# Solving for biaxial strain in the plane normal to [001]: the volume per atom of SiC (wurtzite)

At which biaxial strain in the plane normal to [001] does the volume per atom of SiC (wurtzite) reach 10.92 Å³, within 0.02 Å³? PBE calculations in the unnamed plane-wave code answer this. The set of possible settings consists of 0, +0.6, +1.2, +1.8, +2.4 and +3 % and nothing in between.

The first run, at 0 %, gives 10.50 Å³.

The current result is too low. We use the fact that stretching a crystal usually gives it more volume and choose +1.8 % as the next setting. This run gives 10.85 Å³.

The last two runs, joined by a straight line, reach the target near +2.16 %. The run at +2.4 %, the nearest setting, returns 10.97 Å³.

Between the neighbouring settings +1.8 % and +2.4 % the result passes the target 10.92 Å³, but neither run lands within the tolerance. Of the two, +2.4 % gives the closer value, 10.97 Å³. Interpolating linearly, we place the target at roughly +2.15 %.

The table lists every run described above, in the order in which we make them.

```
strain (%)  volume per atom (Å³)
0                          10.50
1.8                        10.85
2.4                        10.97
```